**A screen of crystals of the Cu3Au type for a target volume per atom**

The search covers 13 crystals of the Cu3Au type. Its aim is a volume per atom of 27.54 Å³, within 0.60 Å³. Each step is one calculation with PBE+D3(BJ) in VASP.

The candidates and their known mean atomic masses are listed below.

| candidate | mean atomic mass (u) |
|---|---|
| In3As | 105 |
| TiRh3 | 89 |
| Ca3Lu | 74 |
| AlNi3 | 51 |
| ScGa3 | 64 |
| Sn3Te | 121 |
| Sn3O | 93 |
| In3Se | 106 |
| S3O | 28 |
| AgAu3 | 175 |
| Cu3Au | 97 |
| YPt3 | 169 |
| ScRu3 | 87 |

This search draws on earlier results for crystals of the Cu3Au type. In those, the volume per atom was mostly larger when the mean atomic mass was higher. The next candidate is chosen accordingly.

The search starts with In3Se. The result is 26.03 Å³.

The result falls short. Next comes Sn3Te, with a higher mean atomic mass of 121 u. The calculation gives 27.86 Å³.

The result for Sn3Te is 27.86 Å³. This satisfies the target. In total, two runs were needed.